### Selecting a crystal from crystals that contain sodium by its Fermi velocity

This search looks among 14 crystals that contain sodium for one whose Fermi velocity is 6.59 ×10⁵ m/s within 0.40 ×10⁵ m/s, calculating candidates one by one with PBEsol in Quantum ESPRESSO. The candidates and their mean nearest-neighbour distances, known from earlier calculations, are listed below.

```
candidate              mean nearest-neighbour distance (Å)
NaZn2 (P6/mmm)                                       2.741
NaTiNCl (R3m)                                        2.308
NaPb (P4/mmm)                                        3.328
NaLi2Pb (Heusler)                                    3.009
NaTiO2 (R-3m)                                        2.128
Na2InPb (F-43m)                                      3.264
NaTiIN (R3m)                                         2.424
NaS (CsCl type)                                      2.903
NaVS2 (R-3m)                                         2.520
NaNiO2 (R-3m)                                        2.059
Na2AgN (P4/mmm)                                      2.210
NaSn2 (Fmmm)                                         3.135
NaScSn (half-Heusler)                                2.896
NaFeO2 (R-3m)                                        2.133
```

Previous results for crystals that contain sodium suggest that their Fermi velocity mostly rises with the mean nearest-neighbour distance, being higher where the mean nearest-neighbour distance is larger. This relation guided which candidates were tried. The search starts with NaNiO2, for which the Fermi velocity is 1.34 ×10⁵ m/s. This is too low, so a crystal with a larger mean nearest-neighbour distance comes next: NaScSn, whose mean nearest-neighbour distance is 2.896 Å. It gives 4.34 ×10⁵ m/s. Since the result lies below the target, we turn to a crystal with a larger mean nearest-neighbour distance, namely NaSn2 (3.135 Å), which yields 9.34 ×10⁵ m/s. The straight line through the last two points reaches the target at a mean nearest-neighbour distance near 3.004 Å, and NaLi2Pb, whose mean nearest-neighbour distance of 3.009 Å is closest among those left, yields 6.50 ×10⁵ m/s. This is the crystal that was sought, and the search ends here.